The biaxial strain in the (110) plane is varied until the calculated product of resistivity and mean free path of ZrW2 (cubic Laves) comes within 0.01 ×10⁻¹⁶ Ω m² of 14.37 ×10⁻¹⁶ Ω m². All runs use PBEsol in the unnamed plane-wave code. The setting can take only the values -1, -0.5, 0, +0.5 and +1 %, and no others are available for calculation.

The first run, at 0 %, gives 14.27 ×10⁻¹⁶ Ω m².

The result falls short of the target, but one run does not indicate the direction of change. A second run at +0.5 % gives 14.37 ×10⁻¹⁶ Ω m². This result lies within the tolerance, and the search ended.